Task: among 9 films with (11-20) faces, find one with an electron affinity of 2.14 eV (tolerance 0.07 eV). Method: LAK, in VASP, one candidate per run. The crystal structures were relaxed beforehand with PBEsol. For each candidate, the band gap is already available from earlier calculations:

| candidate | crystal structure | film | band gap (eV) |
|---|---|---|---|
| Mg2ZnCdS4(11-20) | R-3m | 9.2 Å | 1.386 |
| GaIn4As2P3(11-20) | R3m | 8.3 Å | 1.685 |
| CdPbTeSe(11-20) | P3m1 | 6.9 Å | 1.902 |
| ZnHg4Se5(11-20) | R3m | 6.4 Å | 1.201 |
| MgO(11-20) | P6_3/mmc | 7.0 Å | 3.534 |
| InAgO2(11-20) | R-3m | 9.9 Å | 0.909 |
| Hg2SeS(11-20) | P3m1 | 8.5 Å | 1.237 |
| Si(11-20) | P6_3/mmc | 7.6 Å, H-capped | 2.234 |
| Ga4InP5(11-20) | R3m | 5.9 Å | 0.897 |

In earlier results for films with (11-20) faces, the electron affinity is mostly smaller where the band gap is larger. This is used to select among the candidates. For InAgO2(11-20), the first candidate, the electron affinity is 4.36 eV. The result exceeds the target. Next: MgO(11-20), whose band gap is larger (3.534 eV). Result: 2.15 eV. MgO(11-20) meets the target with 2.15 eV, after two runs.